Aim: find among 12 films that contain arsenic one whose electron affinity is 3.98 eV, within 0.05 eV. Candidates are run one by one with PBEsol in Quantum ESPRESSO. From earlier work, the mean nearest-neighbour distance of each candidate is as follows.

```
candidate         crystal structure                     film  mean nearest-neighbour distance (Å)
B5Sb2AsP2(11-20)                R3m                    6.9 Å                               2.0046
MgCd2AsP(11-20)                P3m1                    4.2 Å                               2.5966
K5Sr2As3(100)                I4/mmm                   10.8 Å                               3.2219
AlGa3As3P(11-20)                R3m                    4.0 Å                               2.3611
Al2BSbAs2(100)                 Imm2                    7.8 Å                               2.2268
AlInAsP(11-20)                  R3m                    4.1 Å                               2.3954
In5Sb2As3(11-20)                R3m                    4.4 Å                               2.6346
CaAlAs(11-20)                  P3m1                    5.9 Å                               2.6362
Ga3AsP2(100)                  I-4m2                    7.8 Å                               2.3520
AlAs(110)                         –  14 Å, As at the surface                               2.4449
PdAs2(001)                     Pa-3                    6.0 Å                               2.4047
AlIn5As6(010)                    Cm                    6.4 Å                               2.5691
```

For films that contain arsenic, earlier data show a smaller electron affinity mostly accompanying a larger mean nearest-neighbour distance. That trend informs which candidate comes next.

Starting with Al2BSbAs2(100): 4.58 eV. Since that is too high, PdAs2(001) is run next for its larger mean nearest-neighbour distance (2.4047 Å). It gives 4.82 eV. The result for PdAs2(001) moved away from the target, against the rule of thumb, so mean nearest-neighbour distance is not all that counts. The search goes on. As the result is above the target, the next candidate should have a larger mean nearest-neighbour distance. CaAlAs(11-20), at 2.6362 Å, comes out at 3.63 eV. Linear estimate from the last two results: a mean nearest-neighbour distance of about 2.5681 Å. The closest remaining candidate is AlIn5As6(010), at 2.5691 Å, which gives 4.55 eV. That is too high, so a crystal with a larger mean nearest-neighbour distance is next: In5Sb2As3(11-20), whose mean nearest-neighbour distance is 2.6346 Å. It gives 3.68 eV. Below target, hence a candidate with a smaller mean nearest-neighbour distance: MgCd2AsP(11-20), with 2.5966 Å, giving 3.99 eV. This is the crystal we were looking for, so the search stops here.